### Finding the biaxial strain in the (001) plane that gives Al3Ga2Sb5 (Cm) the minimum direct gap I want

To find the biaxial strain in the (001) plane at which Al3Ga2Sb5 (Cm) has a minimum direct gap of 0.71 eV (within 0.01 eV), I ran a series of PBE calculations with VASP 6.6.1. Runs are only possible at -4.5, -3, -1.5 and 0 %, so the answer has to come from one of those settings.

A first calculation at 0 % comes out at 0.58 eV. The first run used the setting at the very end of the range, and its result was too low, so the search continued with the settings on the only side left, beginning with -1.5 %. It gave 0.66 eV.

A linear estimate from the last two results points to roughly -2.4 %. Running at -3 %, the nearest setting to that, gives 0.71 eV. That falls within the tolerance, so no further runs are needed.

For reference, here are all the runs described above, in the order I made them:

| strain (%) | minimum direct gap (eV) |
|---|---|
| 0 | 0.58 |
| -1.5 | 0.66 |
| -3 | 0.71 |